To see at which biaxial strain in the (0001) plane Ge2Sb2Te5 (P-3m1) attains a volume per atom of 29.7 Å³, within 0.1 Å³, we run a sequence of calculations with rev-vdW-DF2 in VASP. It is worth stating the constraint explicitly: the only settings available for runs are -3, -1.5, 0, +1.5 and +3 %.

A first run at 0 % yields 30.2 Å³. The value so far is too high. Since stretching a crystal usually gives it more volume, the next setting should lie on the side this indicates, and so we take −3 %, which gives 29.2 Å³. The straight line through the two most recent results crosses the target close to −1.5 %. So we run at −1.5 %, the nearest setting, and get 29.7 Å³. The result is close enough to the target of 29.7 Å³, and no further runs are needed.